The volume per atom of Hf4CN3 (Pmmm) is to be brought to 11.838 Å³, within 0.010 Å³, by choice of the strain along [001] under uniaxial stress. Runs at several settings are calculated with SevenNet-l3i5 in SevenNet 0.13.0. The runs are restricted to -2.4, -1.2, 0, +1.2 and +2.4 %.

A starting run at 0 % yields 11.892 Å³. It is known that stretching a crystal usually gives it more volume. With the current value too high, the search was therefore moved to -2.4 %, which gave 11.768 Å³. The linear estimate from the last two runs is about -1.0 %. At -1.2 %, the closest setting available, 11.831 Å³ is obtained. The result lies close enough to the target, and no further runs are needed. In total, three runs were made.